**A crystal among crystals that contain boron with the target transverse speed of sound**

My goal was to find, among 13 crystals that contain boron, one whose transverse speed of sound comes to 2.257 km/s within 0.100 km/s. I ran PET-OMat-S calculations in UPET for one candidate at a time. The table below lists the mean nearest-neighbour distance of each candidate, which I took from earlier calculations.

\begin{tabular}{lrr}
\hline
candidate & structure & mean nearest-neighbour distance (Å) \\
\hline
B6Sb5As & P3m1 & 2.229 \\
GaInBP3 & Imm2 & 2.252 \\
AlB4P4N & R3m & 1.888 \\
B8BiSb3As4 & I-4m2 & 2.167 \\
FeNiB & Ima2 & 2.135 \\
Fe6NiPtB8 & C2 & 1.978 \\
FeWB8 & C2/m & 1.820 \\
InB3N4 & P-43m & 1.718 \\
YCoAgB2 & I-4m2 & 2.190 \\
Ni2BC & Cc & 1.769 \\
AlGaIn2BSb5 & C2 & 2.556 \\
Al2GaIn4B3Sb10 & C2 & 2.504 \\
Al3GaB2N6 & P3m1 & 1.735 \\
\hline
\end{tabular}

The choice was guided by earlier results on crystals that contain boron: those with a larger mean nearest-neighbour distance mostly have a lower transverse speed of sound. First up was AlB4P4N, at 6.775 km/s. Too high. Next I took AlGaIn2BSb5, whose mean nearest-neighbour distance is larger (2.556 Å), and got 2.172 km/s. So this is the crystal I was looking for, and I stopped after two runs.